This record covers a search among 10 crystals of space group P2/m for a bulk modulus of 120.38 GPa within 6.00 GPa. The bulk modulus of each candidate was calculated individually, using MACE-MPA-0 in MACE. Previously calculated volumes per atom of the candidates are listed below.

```
candidate   volume per atom (Å³)
TaNb7P8                   16.328
Fe7Co                     11.831
IrMoTe2Se2                22.140
ZnGaS2Cl                  21.600
LiGa2Ag                   16.458
MnFePd3Pt3                15.074
Ti3TaO8                   11.138
YScIn2N4                  13.075
Si5Sn                     22.659
Y4PClO4                   17.114
```

The choice was guided by earlier results for crystals of space group P2/m, among which a larger volume per atom mostly went with a lower bulk modulus.

The initial candidate, Y4PClO4, yielded a bulk modulus of 94.05 GPa.

Too low. The next candidate, MnFePd3Pt3, had a smaller volume per atom (15.074 Å³) and gave 194.16 GPa.

A straight line through the last two results put the target at a volume per atom of about 16.577 Å³. Of the remaining candidates, LiGa2Ag came nearest (16.458 Å³) and gave 49.44 GPa.

A linear estimate from the last two results placed the target near a volume per atom of 15.780 Å³. The closest remaining candidate, TaNb7P8 at 16.328 Å³, returned 116.54 GPa.

The result met the target of 120.38 GPa within the tolerance, so this was the crystal being sought.